The aim is a density of 9.150 g/cm³ for Hf3Nb2O10 (I4/mmm), within 0.030 g/cm³. The biaxial strain in the (001) plane required is searched for with r2SCAN in VASP. Calculations are available for -2.4, -1.2, 0, +1.2 and +2.4 % only.

The search is started at 0 %, which gives 9.305 g/cm³.

So far the value is too high. +2.4 % is tried next, since stretching a crystal usually lowers its density. It gives 8.972 g/cm³.

A linear estimate from the last two runs places the target at about +1.1 %, so the nearest available setting, +1.2 %, is used. It gives 9.136 g/cm³.

With this, the tolerance is satisfied. In total, three runs were made.